The 12 crystals of four elements considered here are calculated one at a time with PBE+D3 in GPAW 26.7.0, until one gives an effective electron mass of 0.082 mₑ within 0.020 mₑ. Before these calculations, the structures were relaxed with PBE.

For each candidate, the band gap has already been calculated. The values are as follows.

```
candidate	structure	band gap (eV)
GaCuSeS	Cc	0.359
ZnCd2TeSe2	P3m1	0.526
Rb2SnBr5Cl	I4mm	1.370
Rb2SnBr3Cl3	Fmm2	1.647
MgZnGe2O6	C2/c	2.342
KNaTe2H2	Pm	2.168
SiGe3N4O2	P1	3.063
RbKIBr	P4/mmm	3.880
Cs2CdAu4S4	Ibam	2.094
CsLuS2O8	C2/m	5.623
Al3Ga2InSb6	C2	0.381
BaSnP2O8	C2/m	3.707
```

For crystals of four elements, earlier calculations indicate that the effective electron mass is mostly larger where the band gap is larger. The selection of candidates follows this trend.

For Rb2SnBr5Cl, the first candidate, the effective electron mass comes out at 0.443 mₑ.

The result exceeds the target. The next candidate is therefore GaCuSeS, whose band gap is smaller at 0.359 eV, and it yields 0.072 mₑ.

That result is within the tolerance, and this crystal is therefore the one sought.